We require a crystal, from 9 crystals of space group R-3m, whose Fermi velocity is 2.96 ×10⁵ m/s (tolerance 0.20 ×10⁵ m/s). Each candidate is calculated in turn with SIESTA 5.4.2 at the WC level. The table below lists the volume per atom of every candidate, as obtained in earlier calculations.

```
candidate  volume per atom (Å³)
NiPd                      12.80
TiVC2                      9.37
CuAuO2                    13.97
InCuTe2                   24.38
ZnNi                      11.61
HgPSe2                    21.56
ZrTaSi2                   17.84
InCu                      17.52
Hf2AlC                    16.33
```

The selection draws on earlier results for crystals of space group R-3m, in which a larger volume per atom has mostly been accompanied by a higher Fermi velocity. We began with CuAuO2, which gives 3.34 ×10⁵ m/s. Since the value is too high, the search moves to a smaller volume per atom and takes NiPd (12.80 Å³), which yields 2.90 ×10⁵ m/s. That is within tolerance. NiPd gives 2.90 ×10⁵ m/s against a target of 2.96 ×10⁵ m/s, found in two runs.